Calculations with PBEsol in CP2K 2026.2 are used to find the pressure at which AlGaAsP (Pmm2) has a lattice parameter a of 3.929 Å, within 0.003 Å. The available settings are limited to 0, 1.5, 3 and 4.5 GPa.

The first run, at 0 GPa, gives 3.951 Å.
The value obtained so far is too high. Since pressure usually shortens the lattice parameters, 1.5 GPa was run next, and 3.928 Å was obtained.
This lies within the tolerance of the target, and the search is stopped here.
Exactly 3.929 Å is estimated, by interpolation, to be reached at about 1.43 GPa.